To find the share of Sn replaced by Si at which the lattice parameter a of Ca3SnO (Pm-3m) comes to 4.7958 Å (within 0.0050 Å), I did a series of MACE-MPA-0 calculations with MACE. For the setting itself, the options are limited to 0, 25, 50, 75 and 100 %.

I started at 50 %, which gave 4.8220 Å.

Too high, but with only one run I couldn't tell which way to move. A second run at 75 % gave 4.7953 Å. With that, the target of 4.7958 Å is met within the tolerance, and the search is done.